Dependence of the strain normal to the plane of Si4Ge3Sn (Pm) on the biaxial strain in the (100) plane

This section determines the biaxial strain in the (100) plane that brings the strain normal to the plane of Si4Ge3Sn (Pm) to 0.86 %, to within 0.09 %, using GFN1-xTB as implemented in tblite. Calculations are available only at the settings -1.5, -0.75, +0.75 and +1.5 %.

The initial run is made at +1.5 % and gives -0.82 %. The value so far is too low. Since a crystal that is stretched in a plane usually gets thinner across it, the next run used -0.75 %, which gave 0.44 %. A linear estimate from the last two results places the target near -1.50 %. The closest setting that can be used is -1.5 %, and it yields 0.91 %. This is close enough to the target of 0.86 %, and the search stops.